The question is at which strain along [001] under uniaxial stress the minimum direct gap of Al3GaAs2P2 (Pm) reaches 2.20 eV, within 0.01 eV. It is answered by GLLB-SC calculations in GPAW. Prior to these calculations, the structures were relaxed with PBEsol. Runs may be carried out at 0, +0.8, +1.6 and +2.4 %, and at no other settings.

A starting run at +0.8 % yields 2.16 eV. The value is too low. Since the direction is not yet known, +2.4 % is tried next, and 2.04 eV is obtained. The last two runs are joined by a straight line, which meets the target at about +0.27 %. The nearest setting, 0 %, gives 2.20 eV. With this, the target of 2.20 eV is met within the tolerance, and the search is ended.